Question: at which strain along [0001] under uniaxial stress does the transverse strain of Ge3N4 (P6_3/m) reach −0.476 %, within 0.050 %? Answered by calculations with MACE-MPA-0 in MACE. Settings that can be run are limited to -1.6, -0.8, +0.8 and +1.6 %.

Run 1, at +0.8 %, gives −0.253 %. Current value: too high. Since a crystal that is stretched in one direction usually shrinks across it, the next setting is +1.6 %. Result: −0.491 %. That meets the target −0.476 % within tolerance. Search stopped after two runs. Exactly −0.476 % would lie at about +1.550 %, interpolated from the runs.